A target electron affinity among films that contain antimony

The target is an electron affinity of 4.246 eV, with a tolerance of 0.030 eV. There are 13 films that contain antimony to choose from. Each electron affinity comes from an LDA calculation in GPAW.

For reference, the table gives the band gap of all candidates. The numbers are from earlier calculations.

| candidate | crystal structure | film | band gap (eV) |
|---|---|---|---|
| Al3GaSbAs3(010) | Cm | 10.2 Å | 0.592 |
| CaZn2Sb2(11-20) | P-3m1 | 8.7 Å | 0.662 |
| Ga2InSb3(100) | I-4m2 | 4.4 Å | 0.682 |
| Ge2Sb2Se5(010) | Cm | 5.6 Å | 0.855 |
| B2SbAs(11-20) | R3m | 7.0 Å | 0.245 |
| Al2InSb3(11-20) | P3m1 | 4.4 Å | 1.285 |
| AlIn2Sb3(11-20) | P3m1 | 9.0 Å | 0.695 |
| ZnCdSb3I(010) | Cc | 15.0 Å | 0.384 |
| AlInSbAs(11-20) | P3m1 | 4.3 Å | 1.531 |
| CdSb(100) | Pbca | 12.8 Å | 0.559 |
| Si15Sb2N18(0001) | – | 7 Å, Sb at the surface | 1.507 |
| GaAlSb2(11-20) | R3m | 4.3 Å | 1.169 |
| Sb4Te5Se(110) | C2/m | 7.1 Å | 0.391 |

For films that contain antimony, earlier data link band gap and electron affinity in opposite directions. A larger band gap mostly comes with a smaller electron affinity. The search follows this link. The first candidate is ZnCdSb3I(010). Its electron affinity comes out as 4.583 eV. The last result is too high. A larger band gap should help, so AlIn2Sb3(11-20) (0.695 eV) is calculated. It gives 4.171 eV. The last two results, joined by a straight line, suggest a band gap of about 0.638 eV. CaZn2Sb2(11-20) is nearest among those left, at 0.662 eV. It gives 3.505 eV. CaZn2Sb2(11-20) did not follow the tendency. Its result is further from the target. The band gap is not the whole story, and the search goes on. Since the result lies below the target, we turn to a crystal with a smaller band gap, namely CdSb(100) at 0.559 eV. It gives 4.261 eV. This crystal is the one that was searched for.